Aim of this experiment: find, among 12 point defects in crystals that contain arsenic, one with a change in volume per atom of 1.0 % (tolerance 0.1 %). Method: r2SCAN in VASP, one candidate after the other.

The table below lists the distance to the site's neighbours of each candidate, known from earlier calculations.

```
candidate,crystal structure,defect,mean distance to neighbours (Å)
CoAsS,P2_13,25% P,2.265
AlGa6As5P2,R3m,16.7% Se,2.570
Al3InAs4,P-43m,"Sn-doped, cell of 32 atoms",2.648
AlInAsP,R3m,"Pb-doped, cell of 28 atoms",2.771
AlGaIn2As4,R3m,25% Ge,2.482
Ga4As3N,Cm,8.33% Ge,2.447
In6SbAsP4,C222,"Pb-doped, cell of 24 atoms",2.786
AlIn2As3,I-4m2,"Si-doped, cell of 30 atoms",2.512
Al5InSb3As3,P3m1,"Pb-doped, cell of 48 atoms",2.774
GaInAsP,R3m,"Si-doped, cell of 32 atoms",2.403
AlIn2Sb2As,P3m1,"S-doped, cell of 24 atoms",2.621
Ga3Sb2As,I-4m2,"Se-doped, cell of 30 atoms",2.630
```

Previous results for point defects in crystals that contain arsenic suggest a rule we can use here: a larger distance to the site's neighbours mostly comes with a larger change in volume per atom. We pick candidates accordingly. For AlGaIn2As4 with 25% Ge, the first candidate, the change in volume per atom is −1.5 %. The result is below the target. We therefore choose a candidate with a larger distance to the site's neighbours, namely Pb-doped Al5InSb3As3 (2.774 Å), and obtain 1.0 %. The search is complete: this is the crystal we were after, found after two runs.